The question addressed here is what biaxial strain in the (001) plane gives B2SbAs (P-4m2) an in-plane stress of -5.237 GPa, to within 0.500 GPa. Each step is a calculation with WC, carried out in SIESTA 5.4.2. The available settings are limited to -2, -1, +1 and +2 %.

Starting at +1 %, the value obtained is 2.342 GPa. The current value is too high, and more stretching needs more tensile stress. The search therefore continued with -2 %, which produced -5.229 GPa. The result falls within the tolerance, which completes the search.